Which of the single layers has the energy above the bulk we need

Here is how I searched 8 single layers for an energy above the bulk of 0.312 J/m², to within 0.004 J/m². Each candidate was calculated separately with PBEsol+D3 in GPAW 26.7.0. The table below lists the mean nearest-neighbour distance of each candidate, which I took from earlier calculations.

```
candidate  mean nearest-neighbour distance (Å)
GaInS2                                   2.425
GaTe                                     2.536
SnSe2                                    2.702
SnSeS                                    2.619
GaTlTeSe                                 2.631
BiSbTe2Se                                2.949
Ga2TeSe                                  2.491
Al2SeS                                   2.376
```

The choice was guided by earlier results on single layers: those with a larger mean nearest-neighbour distance mostly also have a higher energy above the bulk.

For GaTe, my first calculation, I got 0.321 J/m². That was too high. I tried Ga2TeSe next, with a mean nearest-neighbour distance of 2.491 Å, which is smaller, and found 0.329 J/m². The result for Ga2TeSe moved away from the target, against the rule of thumb, so the mean nearest-neighbour distance clearly isn't all that counts. I carried on with the search. We continue with GaInS2, whose mean nearest-neighbour distance is smaller at 2.425 Å, because the last result is too high. This yields 0.314 J/m². That makes this the crystal I was after, matching 0.312 J/m² closely enough.